# Finding the strain along [001] under uniaxial stress that gives Pt3Se4S2 (Cm) a target density

The goal is the strain along [001] under uniaxial stress that brings the density of Pt3Se4S2 (Cm) to 9.69 g/cm³, within 0.01 g/cm³. We calculate with LDA in VASP. Runs exist only at the following settings: -1, 0, +1 and +2 %.

The search begins at 0 %, which gives 9.65 g/cm³. Because the value is too low and stretching a crystal usually lowers its density, the search chooses −1 % next. That run returns 9.69 g/cm³. That matches the target of 9.69 g/cm³ within the tolerance, and the search ends after two runs.